## Picking one of the crystals of two elements by its density

Among 8 crystals of two elements, we looked for one with a density of 4.3 g/cm³, within 0.2 g/cm³. The density was calculated with PBE+D3 in SIESTA 5.4.2, candidate by candidate.

The table below lists the known mean atomic mass of each candidate.

```
candidate,mean atomic mass (u)
Pb2O3 (Cmcm),92.5
NaI (rock salt),74.9
BiF5 (I4/m),50.7
GeO2 (P3_221),34.9
HgO (P3_221),108.3
AgP2 (P2_1/c),56.6
LiF (rock salt),13.0
ZnO (rock salt),40.7
```

Earlier results for crystals of two elements showed a pattern. Those with a higher mean atomic mass mostly had a higher density. This guided the choice.

1. The first candidate was BiF5. Its density came out as 5.3 g/cm³.
2. This was too high. We picked GeO2, with a lower mean atomic mass of 34.9 u. The result was 4.3 g/cm³.

That result lay within the tolerance. This was the crystal looked for, found after two runs.